The aim of this series is to determine at which biaxial strain in the (001) plane the minimum direct gap of Al2GaInO6 (Cm) reaches 1.773 eV, within 0.008 eV. Calculations with LDA in SIESTA are used to answer this. Structural relaxation had been carried out in advance with PBE, and the resulting geometries were used as given. Only the settings -0.5, 0, +0.5 and +1 % are open to calculation in the present work.

The initial run was made at 0 % and produced 1.884 eV. As the value is too high and the direction of the dependence is not yet known, a second run followed at +1 %, with the result 1.777 eV. With 1.777 eV at +1 %, the target has been met, after two runs.